Using VASP 6.6.1 with PBEsol, we searched for the biaxial strain in the (001) plane that brought the density of CdHg3Te2Se2 (Pm) to 7.65 g/cm³, within a tolerance of 0.02 g/cm³. Only the settings -3.6, -2.4, -1.2 and 0 % were available for the calculations.

We started at −3.6 % and obtained 7.72 g/cm³. The next step followed from the fact that stretching a crystal usually lowers its density. Given that the value so far was too high, −1.2 % was evaluated and produced 7.50 g/cm³. A straight line through the last two runs reached the target at about −2.8 %. The nearest available setting, −2.4 %, gave 7.61 g/cm³. No available setting met the target. The target of 7.65 g/cm³ lay between the results for −3.6 % and −2.4 %, which are neighbouring settings, but neither result fell within the tolerance. The closest was −2.4 %, with 7.61 g/cm³. Linear interpolation between the two results placed the target at about −2.8 %.